Matching an elastic constant C11 within crystals that contain arsenic

This search goes through 9 crystals that contain arsenic until one reaches an elastic constant C11 of 125.50 GPa within 2.00 GPa. Calculations use PBE in the unnamed plane-wave code, one candidate at a time. For each candidate, the volume per atom is already known from previous calculations:

| candidate | structure | volume per atom (Å³) |
|---|---|---|
| GaInBAs3 | P3m1 | 22.224 |
| MgAl2As2 | R-3m | 21.916 |
| CsAu3AsCl | P3m1 | 33.292 |
| In2SbAs | R3m | 33.007 |
| Ga2SbAs | R3m | 26.861 |
| GaAlAs2 | R3m | 23.605 |
| Al2GaSb2As | P3m1 | 27.793 |
| In2AsP | P-4m2 | 27.994 |
| Al2SbAs | R3m | 26.748 |

The choice of candidate follows a trend seen in earlier results for crystals that contain arsenic: a larger volume per atom mostly comes with a lower elastic constant C11.

The search begins with Ga2SbAs, whose elastic constant C11 is 97.85 GPa. That is too low, so a crystal with a smaller volume per atom comes next: GaAlAs2, with a volume per atom of 23.605 Å³. It gives 125.06 GPa. This is the crystal the search was looking for.